**The biaxial strain in the (001) plane at which Pt3Rh (Cu3Au type) attains a prescribed volume per atom**

The volume per atom of Pt3Rh (Cu3Au type) is to be brought to 15.518 Å³, within 0.020 Å³, by choosing the biaxial strain in the (001) plane. Calculations use LAK in VASP 6.6.1. Only the settings -1.2, 0, +1.2 and +2.4 % are available for calculation.

Run 1 is at 0 % and gives 15.651 Å³. The search has so far given a value that is too high. We used the fact that stretching a crystal usually gives it more volume to choose the next setting. That setting is −1.2 %. The result is 15.508 Å³. This is within the tolerance. The search is complete.